**Adjusting biaxial strain in the (010) plane to reach a target density for Ti3MoSi4 (Pmmm)**

At which biaxial strain in the (010) plane does the density of Ti3MoSi4 (Pmmm) reach 5.230 g/cm³, within 0.004 g/cm³? I answer this with PBEsol calculations in the unnamed plane-wave code. Only the following settings can be used for a run: -2.25, -1.5, -0.75 and 0 %.

My first run is at 0 % and gives 5.171 g/cm³.
At this point the result was too low. It is known that stretching a crystal usually lowers its density, so the next run used -0.75 % and gave 5.206 g/cm³.
Drawing a straight line through the last two points, I expect the target at about -1.26 %. The run at -1.5 %, the nearest setting, gives 5.229 g/cm³.
The value is within the tolerance, which completes the search in three runs.